Matching a chosen electron affinity within films that contain sulfur

The question is which of 9 films that contain sulfur has an electron affinity of 1.977 eV, to within 0.080 eV. The electron affinity is calculated for one candidate at a time with PBE+D4 in CP2K. The crystal structures had been relaxed beforehand with PBEsol.

The table below gives the band gap of every candidate, taken from earlier calculations.

```json
[
  {"candidate": "Zn3SeS2(100)", "crystal structure": "Imm2", "film": "5.8 Å", "band gap (eV)": 2.3},
  {"candidate": "Zn2HgSeS2(100)", "crystal structure": "Imm2", "film": "5.9 Å", "band gap (eV)": 1.7},
  {"candidate": "Mg3Te2S(11-20)", "crystal structure": "P3m1", "film": "4.4 Å", "band gap (eV)": 2.7},
  {"candidate": "CsAg3S2(100)", "crystal structure": "C2/m", "film": "21.9 Å", "band gap (eV)": 0.5},
  {"candidate": "ZnS(10-10)", "crystal structure": "P6_3mc", "film": "10.9 Å", "band gap (eV)": 1.0},
  {"candidate": "Zn2SeS(11-20)", "crystal structure": "P3m1", "film": "7.8 Å", "band gap (eV)": 2.5},
  {"candidate": "Au2S3(010)", "crystal structure": "Fdd2", "film": "3.5 Å", "band gap (eV)": 1.6},
  {"candidate": "CdZnS2(11-20)", "crystal structure": "P3m1", "film": "7.9 Å", "band gap (eV)": 2.2},
  {"candidate": "BaCa2S3(11-20)", "crystal structure": "P-3m1", "film": "4.1 Å", "band gap (eV)": 2.9}
]
```

The choice is steered by earlier results for films that contain sulfur, in which band gap and electron affinity mostly move in opposite directions, a larger band gap going with a smaller electron affinity. We begin with Zn2HgSeS2(100). Its electron affinity is calculated as 4.030 eV. That is too high, so a crystal with a larger band gap is next: BaCa2S3(11-20), whose band gap is 2.9 eV. It gives 1.822 eV. A straight line through the last two results puts the target at a band gap of about 2.8 eV. Of those left, Mg3Te2S(11-20) (2.7 eV) is nearest, and it gives 3.259 eV. Search closed without a match. On the results so far and the rule guiding the search, the crystal sought should have a band gap between 2.7 eV and 2.9 eV, but none of the untried candidates falls in that range. The nearest result was that of BaCa2S3(11-20), at 1.822 eV.